Matching a required elastic constant C12 within crystals that contain magnesium

Sought: one of 10 crystals that contain magnesium with an elastic constant C12 of 45.70 GPa, within 3.00 GPa. Candidates are calculated one at a time with SevenNet-0 in SevenNet.

Earlier calculations give the mean nearest-neighbour distance for each candidate, as follows.

```
candidate          mean nearest-neighbour distance (Å)
MgMn5Se3S3 (P3m1)                                2.483
Mg2CdCu (Heusler)                                2.875
MgTiO3 (R32)                                     1.990
Mg6TeSe5 (P3m1)                                  2.613
MgZn2CdO4 (P3m1)                                 2.018
MgPd2Sn2 (P4/nmm)                                2.755
MgAl2N2F2 (F-43m)                                1.978
MgAg (CsCl type)                                 2.892
Mg2GaAgS4 (I-42m)                                2.385
Mg2Zn3Cd2O7 (R3m)                                2.022
```

Among crystals that contain magnesium, those with a larger mean nearest-neighbour distance have mostly had a lower elastic constant C12 in earlier results, and the search uses this.

The search starts with Mg6TeSe5, which gives 34.08 GPa. The value lies below the target, so MgMn5Se3S3 is chosen for its smaller mean nearest-neighbour distance, 2.483 Å. It yields 41.62 GPa. The last two results, joined by a straight line, suggest a mean nearest-neighbour distance of about 2.413 Å. The nearest candidate still available is Mg2GaAgS4 at 2.385 Å. It gives 46.22 GPa. This meets the target within the tolerance, so the search ends here with this crystal.